Finding the strain along [0001] under uniaxial stress that sets the volume per atom of ScInN2 (R-3m)

Question: at which strain along [0001] under uniaxial stress does the volume per atom of ScInN2 (R-3m) reach 11.88 Å³, within 0.02 Å³? We answer this with r2SCAN calculations in the unnamed plane-wave code. Runs are only possible at -1.5, 0, +1.5 and +3 %.

Starting point: 0 %. This gives 12.00 Å³.

The search stands at a value that is too high. It is known that stretching a crystal usually gives it more volume. Following that, the next setting is -1.5 %. It gives 11.89 Å³. That is within the tolerance of the target. The search ends here.